**Searching crystals that contain oxygen for a given Young's modulus**

Problem: 9 crystals that contain oxygen are candidates for a Young's modulus of 211 GPa, within 4 GPa. We calculate them one by one with MACE-MPA-0 in MACE.

From earlier calculations, the candidates have the following values of formation energy.

| candidate | structure | formation energy (eV/atom) |
|---|---|---|
| Ti4In2CO | P-3m1 | −1.04 |
| Ba2ZrSnO6 | Fm-3m | −2.88 |
| Sr2HfPbO6 | C2/m | −2.71 |
| MgScGa3CdO8 | R3m | −2.29 |
| MgCdS2O8 | Amm2 | −1.80 |
| ZnAu2O4 | I4_1/amd | −0.53 |
| Ag6AsPO6 | R3 | −0.78 |
| BaSrO4 | I422 | −1.86 |
| KZn4AsO3 | P-6m2 | −1.06 |

Use the trend found earlier for crystals that contain oxygen: a higher formation energy mostly means a lower Young's modulus.

1. First, MgScGa3CdO8. Its Young's modulus comes out as 156 GPa.
2. The result is below the target, so we move to a lower formation energy and take Ba2ZrSnO6, at −2.88 eV/atom. Result: 209 GPa.

This is the crystal sought, found after two runs.